## Searching films with (001) faces that contain tin for a target surface energy

This memo tracks a search through 8 films with (001) faces that contain tin for a surface energy of 0.36 J/m², within 0.03 J/m². Each candidate is run separately with PBE in the unnamed code. Earlier calculations give the following mean nearest-neighbour distance for each candidate.

| candidate | crystal structure | film | mean nearest-neighbour distance (Å) |
|---|---|---|---|
| SnO2(001) | rutile | 9.7 Å | 2.03 |
| InAuSn(001) | C2/m | 5.8 Å | 2.88 |
| CuAgSn(001) | I4/mmm | 6.4 Å | 2.72 |
| SnF2(001) | P4_12_12 | 15.0 Å | 2.13 |
| ZnSnO3(001) | C2/m | 22.9 Å | 1.99 |
| Cd2Ni3Sn2(001) | C2/m | 14.7 Å | 2.57 |
| Ni3Sn2(001) | Pnma | 16.4 Å | 2.54 |
| GeSnO4(001) | P2_1/c | 5.1 Å | 1.86 |

The choice is guided by earlier results for films with (001) faces that contain tin, where a larger mean nearest-neighbour distance usually came with a lower surface energy. First up is Ni3Sn2(001), with a surface energy of 1.12 J/m². That is too high, so we move to a crystal with a larger mean nearest-neighbour distance: InAuSn(001), at 2.88 Å. It gives 0.32 J/m². Below target, so on to CuAgSn(001), where the mean nearest-neighbour distance is smaller (2.72 Å). It gives 0.38 J/m². This crystal fits the requirement, which wraps up the search after three runs.